Among 10 crystals that contain cadmium, one with an elastic constant C11 of 88 GPa, within 2 GPa, is sought. Candidates are calculated one at a time with PET-OMAD-S in UPET.

Earlier calculations provide the volume per atom of every candidate, listed below.

\begin{tabular}{lrr}
\hline
candidate & structure & volume per atom (Å³) \\
\hline
Li2MgCd & F-43m & 18.661 \\
CaCd2BiAs & P3m1 & 26.538 \\
Zn3CdHgS5 & R3m & 21.417 \\
Li4Al2CdPd & R3m & 15.062 \\
CdRuBiP & R3m & 21.089 \\
Zn3BeCd3Se7 & R3m & 23.956 \\
Cd2TeS & R-3m & 23.243 \\
CdPbSbP & R3m & 31.427 \\
Cd2SnSe3 & I4/mmm & 23.564 \\
Cd5Te4Se & R3m & 32.979 \\
\hline
\end{tabular}

Earlier results for crystals that contain cadmium show that a larger volume per atom mostly goes with a lower elastic constant C11. This guides the choice among the candidates.

First candidate: Zn3CdHgS5, giving 98 GPa. To bring the value down, Cd2SnSe3 with a larger volume per atom (23.564 Å³) is calculated next: 95 GPa. A straight line through the last two points calls for a volume per atom of about 28.574 Å³. CaCd2BiAs, whose volume per atom is 26.538 Å³, comes nearest and gives 75 GPa. A linear estimate from the last two results places the target near a volume per atom of 24.605 Å³. The closest remaining candidate is Zn3BeCd3Se7, at 23.956 Å³, giving 86 GPa. The result is within the tolerance, and this crystal is the one sought.